For Ca2PbF6 (P-3m1), we look for the thickness of a film with (10-10) faces that gives an electron affinity of 1.637 eV within 0.050 eV. Each run is a calculation with RPBE in SIESTA 5.4.2. The calculations use structures that had previously been relaxed with PBE. Only the settings 3.5, 7, 10.4 and 13.9 Å can be used in the calculations.

We begin at 13.9 Å and obtain 1.441 eV. An extreme setting was tried first. Its result falls short of the target, which leaves settings on one side only. Next: 10.4 Å, with 1.638 eV. Since this is within the tolerance, the search is complete.